Finding the pressure that gives Nb (bcc) a chosen Grüneisen parameter

The task: find the pressure at which Nb (bcc) has a Grüneisen parameter of 1.644, give or take 0.010. Calculations with PET-OMAD-S, run in UPET, will answer it. Before you choose, check which settings are available. The calculations exist only for 0, 2, 4, 6 and 8 GPa.

Starting at 0 GPa, the result is 1.606. The first run already used a setting at the end of the range, and its value came out too low. That leaves only the settings on one side of it, so the next run uses 2 GPa. It gives 1.667. Here no available setting hits the target. Between 0 GPa and 2 GPa, two neighbours, the results fall on either side of 1.644, and both miss the tolerance. The nearest result comes from 2 GPa: 1.667. A straight-line estimate puts the target at about 1.2 GPa.